**Tuning the in-plane stress of NbReSe2S2 (P-6m2) by biaxial strain in the (0001) plane**

For NbReSe2S2 (P-6m2), we want the biaxial strain in the (0001) plane at which its in-plane stress equals -3.480 GPa within 0.600 GPa. Runs with optB88-vdW in CP2K 2026.2 settle this. Only the settings -3, -1.5, +1.5 and +3 % were available for the calculations.

The first run, at -3 %, gives -6.701 GPa.
The value so far is too low. Since more stretching needs more tensile stress, the next setting should lie on the side that corrects this, so we try -1.5 %, which gives -3.358 GPa.
That is close enough to the target of -3.480 GPa, and the search stops after two runs.
From interpolation between the runs, exactly -3.480 GPa corresponds to roughly -1.55 %.